Which strain along [11-20] under uniaxial stress gives the target density in HfOsSi (P-62m)

At which strain along [11-20] under uniaxial stress does the density of HfOsSi (P-62m) reach 14.06 g/cm³, to within 0.01 g/cm³? Calculations with r2SCAN in the unnamed code answer this. The available settings are -2.4, -1.2, 0, +1.2 and +2.4 %, and no others.

A first run is made at -1.2 %. It gives 14.16 g/cm³. The value so far is too high. Since stretching a crystal usually lowers its density, the next setting is +1.2 %, on the side this points to. It gives 14.02 g/cm³. On a linear estimate the target lies at about +0.5 %. The nearest setting that can be used is 0 %. It gives 14.09 g/cm³. No setting meets the tolerance. The target of 14.06 g/cm³ lies between the results for 0 % and +1.2 %, which are neighbouring settings, but neither is close enough. The nearer is 0 %, at 14.09 g/cm³. A straight line between the two results reaches 14.06 g/cm³ at about +0.5 %.